**Which of the crystals that contain sulfur comes closest to the target Debye temperature**

Using PET-OMAD-S in UPET, we searched among 11 crystals that contain sulfur for one whose Debye temperature is 380.05 K, allowing a deviation of 7.00 K, and calculated the candidates one by one. Earlier calculations have already given the volume per atom for every candidate, and these values are collected in the following table.

```
candidate,volume per atom (Å³)
Hf2SN (P4/mmm),14.062
LaLu4Sc3S12 (Pm),21.315
Na3SbS3 (R3c),22.475
Hg2SeS (P3m1),27.030
Al2Ga2Se3S3 (Cm),20.334
MgCdSeS (Cm),25.330
AlGa2Ag3S6 (P31m),18.213
Bi4S3 (R-3m),27.347
SnPb4S5 (Immm),25.302
HgS (wurtzite),25.317
Ge4TeSe2S (C2/m),21.898
```

The selection was guided by the trend seen earlier for crystals that contain sulfur, in which a larger volume per atom mostly comes with a lower Debye temperature. A first calculation, for Al2Ga2Se3S3, yielded a Debye temperature of 319.04 K. As that fell short of the target, AlGa2Ag3S6 followed, a crystal with a smaller volume per atom (18.213 Å³), and it gave 287.30 K. The result for AlGa2Ag3S6 moved away from the target, contrary to the rule of thumb, so the volume per atom is evidently not all that counts. We continued the search from there. With the value below the target, we moved to Hf2SN, whose volume per atom of 14.062 Å³ is smaller, and found 378.27 K. This is the crystal that was sought, so the search ended here after three runs.